### Screening crystals of space group R-3m for a given mean nearest-neighbour distance

A mean nearest-neighbour distance of 2.680 Å, within 0.040 Å, is sought among 11 crystals of space group R-3m. Candidates are calculated one after another with MACE-MPA-0+D3(BJ) in MACE.

The mean atomic mass is already available for each candidate. It is shown in the table.

<table>
<tr><th>candidate</th><th>mean atomic mass (u)</th></tr>
<tr><td>P2Te2Se</td><td>79.2</td></tr>
<tr><td>ZnGa2S4</td><td>47.6</td></tr>
<tr><td>Bi2S3</td><td>102.8</td></tr>
<tr><td>Al4C3</td><td>20.6</td></tr>
<tr><td>CaCl2</td><td>37.0</td></tr>
<tr><td>Bi2Se3</td><td>131.0</td></tr>
<tr><td>Rb2Sn2O3</td><td>65.2</td></tr>
<tr><td>NaTlSe2</td><td>96.3</td></tr>
<tr><td>Bi2Te3</td><td>160.2</td></tr>
<tr><td>Sc4Al3N7</td><td>25.6</td></tr>
<tr><td>Ca3As2O8</td><td>30.6</td></tr>
</table>

In crystals of space group R-3m, the mean atomic mass and the mean nearest-neighbour distance mostly rise together, as earlier results show. Those with a higher mean atomic mass thus tend to have a larger mean nearest-neighbour distance. This guided the search.

The first calculation, for Al4C3, gives 1.962 Å. This is too low. A crystal with a higher mean atomic mass is next. This is NaTlSe2, with a mean atomic mass of 96.3 u. It gives 2.888 Å. From the last two results, a linear estimate gives a mean atomic mass of about 79.3 u. The next candidate is P2Te2Se, with 79.2 u. It gives 2.690 Å. The crystal meets the condition. The search took three runs.